Computational screening of crystals of four elements by minimum direct gap

The aim is a minimum direct gap of 3.1 eV (within 0.1 eV) among 14 crystals of four elements. PBE calculations in the unnamed plane-wave code treat one candidate at a time. As a starting point, the table below gives the volume per atom of each candidate from earlier calculations.

| candidate | structure | volume per atom (Å³) |
|---|---|---|
| Li2ZrTeO6 | R3 | 11.054 |
| YScAlN3 | P3m1 | 11.548 |
| Ba4Cu2Se3O3 | Cm | 24.346 |
| CaTiSeO2 | P3m1 | 15.142 |
| Sc2AlInN4 | Cm | 11.149 |
| ZnSi2SnO7 | C2 | 11.696 |
| ZnHgSiSe4 | I-4 | 26.916 |
| Sr2ZrPbO6 | P4mm | 15.311 |
| InBiTeS2 | Imm2 | 39.246 |
| KLuTi2O6 | Amm2 | 12.170 |
| Al6SbAs3P2 | Cm | 23.547 |
| ZnPbTeSe | R3m | 34.906 |
| K4GeCS6 | P-62m | 29.333 |
| Cs2SnPbI6 | P4/mmm | 51.385 |

Among crystals of four elements, a larger volume per atom has mostly gone with a smaller minimum direct gap in earlier results. The choice of candidates follows this trend.

For KLuTi2O6, the first candidate, the calculated minimum direct gap is 2.9 eV. Next is Sc2AlInN4, whose volume per atom of 11.149 Å³ is smaller. Its result is 1.6 eV. For Sc2AlInN4, the value departs from the target despite the guidance from volume per atom. Other factors evidently matter, and the search goes on. Since the value is too low, Li2ZrTeO6 is tried next, having a smaller volume per atom of 11.054 Å³. It yields 3.2 eV. This identifies the crystal sought, which concludes the search.